Looking through crystals of space group I4_1/amd for the required shear modulus

This search covers 11 crystals of space group I4_1/amd. The target is a shear modulus of 165 GPa, with a tolerance of 3 GPa, and I calculate the candidates singly with PBE in the unnamed code.

The table below gives the volume per atom of each candidate, as known from earlier calculations.

| candidate | volume per atom (Å³) |
|---|---|
| TiO2 | 11.67 |
| CaWO4 | 15.53 |
| HfO2 | 14.33 |
| CeSnO4 | 15.47 |
| SnO2 | 14.18 |
| ZrO2 | 14.57 |
| CaMnSe2 | 23.07 |
| HfSiO4 | 11.07 |
| CaMnS2 | 20.11 |
| WPbO4 | 17.96 |
| TiTaN2 | 10.21 |

For crystals of space group I4_1/amd, the shear modulus is mostly lower where the volume per atom is larger, according to earlier results. This guided my choice. I started with ZrO2. Its shear modulus comes out as 40 GPa. The value is too low. So the next pick is TiTaN2, whose volume per atom is smaller, at 10.21 Å³. It gives 163 GPa. This crystal meets the target of 165 GPa, and I stopped the search here.